We sought the pressure at which the change in volume per atom of Li2TaNbO6 (Fm-3m) reached -2.450 % to within 0.200 %, using MACE-MPA-0 calculations in MACE. Only the settings 2.5, 5, 7.5 and 10 GPa were accessible to the calculations.

The first run, at 10 GPa, gave -4.858 %. Because the first run, at an extreme setting, already gave a value that was too low, the search could only move in one direction. 7.5 GPa came next and gave -3.740 %. A linear estimate from the last two runs put the target near 4.6 GPa, so we ran at 5 GPa, the closest setting available. It gave -2.561 %. This met the target of -2.450 % within the tolerance after three runs in total.

All runs are collected in the following table in the order they were carried out.

| pressure (GPa) | change in volume (%) |
|---|---|
| 10 | -4.858 |
| 7.5 | -3.740 |
| 5 | -2.561 |